For GaInN2 (P-4m2) we ask which biaxial strain in the (001) plane gives a maximum zone-centre phonon frequency without LO shift of 625 cm⁻¹ within 2 cm⁻¹. The answer comes from a series of PBEsol calculations carried out in VASP 6.6.1. Keep in mind that runs are possible only at -3, -2, -1 and 0 %.

We start at 0 % and obtain 611 cm⁻¹.

The first run used a setting at one end of the range, and its value came out too low. That leaves only settings on one side, so the next run uses -1 %, which gives 624 cm⁻¹. This matches the target of 625 cm⁻¹ within the tolerance, so the search stops after two runs.